Which of the films with (001) faces that contain oxygen has the electron affinity I need

Among 11 films with (001) faces that contain oxygen, I wanted one with an electron affinity of 5.40 eV, to within 0.20 eV. The electron affinity was calculated with LAK in VASP for one candidate at a time. Before these calculations, the structures had been relaxed with r2SCAN. From earlier calculations I have the band gap for every candidate:

| candidate | crystal structure | film | band gap (eV) |
|---|---|---|---|
| TiO2(001) | C2/m | 12.5 Å | 3.1 |
| NbInO4(001) | P2/c | 10.3 Å | 3.2 |
| CaMoO4(001) | I4_1/a | 11.3 Å | 3.8 |
| ZrGeO4(001) | I4_1/a | 10.5 Å | 4.7 |
| MgGeO3(001) | Pnma | 9.9 Å | 2.7 |
| Ge2SnO6(001) | C2/c | 5.3 Å | 1.8 |
| BaO2(001) | I4/mmm | 6.8 Å | 3.1 |
| SnO2(001) | Pbcn | 13.1 Å | 1.2 |
| BaGeO3(001) | P2_12_12_1 | 12.8 Å | 4.1 |
| HfO2(001) | P4_2/mnm | 4.8 Å | 2.9 |
| YAsO4(001) | I4_1/a | 11.1 Å | 4.7 |

Among films with (001) faces that contain oxygen, a larger band gap has mostly gone with a smaller electron affinity in earlier results, so I let that guide which candidate to try.

I began with ZrGeO4(001) and got 3.21 eV. Below the target, so I went to a smaller band gap. TiO2(001) (3.1 eV) gives 4.16 eV. Too low. I moved to Ge2SnO6(001), whose band gap is smaller at 1.8 eV, and got 5.45 eV. This crystal fits the target within the tolerance, and I stopped the search after three runs.